# Comparing crystals of three elements against a target minimum direct gap

Which of 12 crystals of three elements has a minimum direct gap of 2.471 eV, within 0.200 eV? The minimum direct gap is calculated for one candidate at a time, with TPSS in VASP. The crystal structures had been relaxed with PBEsol before these calculations. For every candidate, the mean atomic mass is known in advance and given below.

| candidate | structure | mean atomic mass (u) |
|---|---|---|
| LiTaO3 | R3c | 47.2 |
| Sc3InN4 | R-3m | 38.2 |
| CdZnS2 | P3m1 | 60.5 |
| MgTiSe3 | R-3 | 61.8 |
| Sn4Se3S5 | Cm | 72.7 |
| YAl3O6 | R3 | 26.6 |
| Ga2TeS2 | I4_1md | 66.2 |
| Al4GaP5 | R3m | 33.3 |
| MgCO3 | R-3c | 16.9 |
| TaInO4 | P2/c | 60.0 |
| AlIn2N3 | P-3m1 | 49.8 |
| PbS2O5 | P2_1/c | 43.9 |

Earlier results for crystals of three elements show that those with a higher mean atomic mass mostly have a smaller minimum direct gap. This guides the choice of candidates.

1. The search begins with AlIn2N3. Its minimum direct gap is 1.209 eV.
2. This is too low, so a crystal with a lower mean atomic mass is tried next: Sc3InN4, whose mean atomic mass is 38.2 u. It gives 1.705 eV.
3. A linear estimate from the last two results places the target near a mean atomic mass of 20.3 u. The closest remaining candidate is MgCO3 (16.9 u), which yields 5.840 eV.
4. A linear estimate based on the last two results points to a mean atomic mass of about 34.3 u, and Al4GaP5, the nearest remaining candidate at 33.3 u, yields 2.355 eV.

The result is close enough to 2.471 eV, so this crystal is the one the search was looking for.